Finding a crystal with a set density among crystals of space group Cmmm

The target is a density of 9.6 g/cm³, within 0.3 g/cm³. The candidates are 10 crystals of space group Cmmm. Each run uses PBEsol in VASP 6.6.1 on one candidate. Each candidate appears below with its known mean atomic mass.

| candidate | mean atomic mass (u) |
|---|---|
| BaSrPd4As4 | 95.0 |
| LaZnPt4 | 164.1 |
| MnWMoB2 | 71.3 |
| WSi3O8 | 33.0 |
| TiTaS4 | 59.5 |
| VCdO3 | 42.3 |
| AlFeCo2 | 50.2 |
| Bi4TeSeO4 | 110.6 |
| Nb2Al2CN3 | 36.7 |
| CoNi2Pt | 92.8 |

Among crystals of space group Cmmm, a higher mean atomic mass mostly goes with a higher density. The search uses this to pick candidates.

1. The first candidate is TiTaS4. Its density comes out as 5.1 g/cm³.
2. This result is too low. A crystal with a higher mean atomic mass is therefore next. This is Bi4TeSeO4, with a mean atomic mass of 110.6 u. It gives 9.6 g/cm³.

The tolerance is met. The search ends after two runs.